**Al2GaN3 (P-3m1): finding the biaxial strain in the (0001) plane for a given mean nearest-neighbour distance**

Problem: at which biaxial strain in the (0001) plane does the mean nearest-neighbour distance of Al2GaN3 (P-3m1) reach 2.0856 Å, to within 0.0020 Å? This is answered by calculations with SevenNet-l3i5 in SevenNet 0.13.0. Restrict the search to -1.2, 0, +1.2 and +2.4 %, since these are the only settings at which runs can be carried out.

Run 1 at +1.2 %: 2.0724 Å. The value so far is too low. Since stretching a crystal usually moves its atoms apart, the next setting to try is +2.4 %, which gives 2.0867 Å. That is close enough to the target, so we stop here. Exactly 2.0856 Å corresponds, by interpolation, to about +2.31 %.